Tuning the strain normal to the plane of Ga2In2Te3Se (Fmm2) by biaxial strain in the (100) plane

I look for the biaxial strain in the (100) plane that gives Ga2In2Te3Se (Fmm2) a strain normal to the plane of 0.6 %, within 0.1 %. Method: r2SCAN, run in GPAW 26.7.0. The available settings are -3, -1.5, +1.5 and +3 %, and nothing in between.

Starting point +1.5 %. Result: -0.5 %. I need to correct a value that is too low. Given that a crystal that is stretched in a plane usually gets thinner across it, the setting to try is -1.5 %. It yields 0.5 %. This is close enough to 0.6 %. The search ends after two runs.